### A target minimum direct gap among crystals that contain aluminium

Calculations with PBE in Quantum ESPRESSO 7.5 are run on one candidate at a time to find which of 10 crystals that contain aluminium has a minimum direct gap of 0.6 eV, within 0.1 eV. For every candidate, the mean atomic mass is known in advance and is listed in the following table.

| candidate | mean atomic mass (u) |
|---|---|
| Al2GaInP4 (Cm) | 45 |
| Y2ScAlO6 (P-6m2) | 35 |
| YAlO3 (C2/m) | 33 |
| SrZrAl6O12 (C2) | 27 |
| Al4GaSb5 (R3m) | 79 |
| AlGa3In2N6 (Pm) | 46 |
| Y2ScAlO6 (Cm) | 35 |
| AlGa2B3N6 (P3m1) | 24 |
| Al7As5P2 (R3m) | 45 |
| LuAlSi2O7 (C2/m) | 34 |

Earlier results for crystals that contain aluminium show that those with a higher mean atomic mass mostly have a smaller minimum direct gap, and this guided the choice of candidates.

The first candidate is LuAlSi2O7, which gives 4.9 eV. That result is too high, so the next candidate is a crystal with a higher mean atomic mass: Al4GaSb5, whose mean atomic mass is 79 u. It gives 0.5 eV. This crystal is therefore the one the search was looking for, found after two runs.